The aim was to find the thickness of a hydrogen-capped film with (10-10) faces at which the electron affinity of SiC (wurtzite) reached 1.579 eV, within 0.040 eV. This was determined by calculations with HSE06@PBE in GPAW. The geometries used here came from an earlier relaxation with r2SCAN. The runs were restricted to the following settings: 5.4, 8, 10.7 and 13.4 Å.

The run at 10.7 Å came first and gave 1.802 eV. The result was too high, and by itself it could not show the direction to take. A run at 13.4 Å followed and gave 1.926 eV. With the change in the wrong direction, the search went to the other side, to 8 Å. The result was 1.593 eV. This met the tolerance, and the search stopped after three runs.